# Searching crystals that contain strontium for a target formation energy

The search is for a crystal among 13 crystals that contain strontium whose formation energy is -1.035 eV/atom, within 0.100 eV/atom. Candidates are calculated one at a time with PBEsol in VASP 6.6.1. From earlier calculations, the volumes per atom of the candidates are as follows.

| candidate | structure | volume per atom (Å³) |
|---|---|---|
| BaSr2CdSiGe4 | Cm | 25.310 |
| Sr2CaSbN | P4/mmm | 25.598 |
| SrCu5 | P6/mmm | 15.388 |
| Sr2ScTaO6 | Amm2 | 13.217 |
| Sr2MgWO6 | P4/mbm | 12.559 |
| Sr2AlSbO6 | Fm-3m | 11.750 |
| BaSr2Zr3O9 | P-3m1 | 14.297 |
| Sr2SnPbO6 | P4/mmm | 14.283 |
| Sr2CaTeO6 | C2/m | 13.891 |
| SrNi2As2 | I4/mmm | 17.197 |
| Sr5Ta2Nb2O15 | P-3m1 | 13.178 |
| BaSrZr2Se6 | P-6m2 | 26.843 |
| Sr2TiIrO6 | I4/m | 11.968 |

For crystals that contain strontium, previous results indicate that the formation energy is mostly higher where the volume per atom is larger. The search uses this to select candidates.

The calculation for the first candidate, BaSr2Zr3O9, yields -3.382 eV/atom. The result is too low. The next candidate therefore has a larger volume per atom: Sr2CaSbN, at 25.598 Å³, which gives -1.044 eV/atom. The result agrees with -1.035 eV/atom within the tolerance, which identifies this crystal as the one sought.